Band gap of Ga4Se3S (P3m1) as a function of biaxial strain in the (0001) plane

Target: a band gap of 0.93 eV for Ga4Se3S (P3m1), to within 0.04 eV. Variable: biaxial strain in the (0001) plane. Calculations: LDA, VASP 6.6.1. All structures had been relaxed with PBE+D3(BJ) before these calculations. Calculations are available only at -2, -1, 0, +1 and +2 %.

At 0 %, the calculation yields 0.69 eV. The value falls short of the target. One run does not show which way to go, so the next is at +2 %, giving 0.31 eV.

The straight line through the previous two results meets the target at roughly −1.3 %, so the next run is at −1 %, the closest setting available. It gives 0.92 eV. The deviation from the target 0.93 eV is within the tolerance, so the search stops here.